Which of these 10 films with (110) faces has a maximum atomic spin moment of 1.64 μB, give or take 0.08 μB? One candidate at a time, PBEsol calculations in GPAW 26.7.0 answer that. Based on earlier calculations, the candidates have the following mean nearest-neighbour distance:

| candidate | crystal structure | film | mean nearest-neighbour distance (Å) |
|---|---|---|---|
| TiCo2Sn(110) | Heusler | 4.2 Å | 2.35 |
| Ga6Co4Cu5(110) | – | 10 Å, Co at the surface | 2.36 |
| AlCoPtIr(110) | – | 8 Å, Pt at the surface | 2.49 |
| CoPt(110) | P4/mmm | 3.8 Å | 2.47 |
| MnAlAu2(110) | Heusler | 4.4 Å | 2.69 |
| Fe2CoPd(110) | P4/mmm | 5.7 Å | 2.44 |
| FeRh(110) | – | 10 Å, Fe at the surface | 2.54 |
| GaFe3(110) | – | 8 Å, Fe at the surface | 2.43 |
| Mg3Ni2O5(110) | – | 7 Å, Ni at the surface | 2.02 |
| Co2NiGe(110) | Heusler | 7.9 Å | 2.40 |

Among films with (110) faces, a larger mean nearest-neighbour distance mostly goes with a larger maximum atomic spin moment, at least in earlier results. That is a useful guide here.

A first run on MnAlAu2(110) yields 3.95 μB. With the last result too high, Ga6Co4Cu5(110) follows (mean nearest-neighbour distance 2.36 Å, which is smaller), and it gives 1.59 μB. Close enough: this is the crystal that was wanted.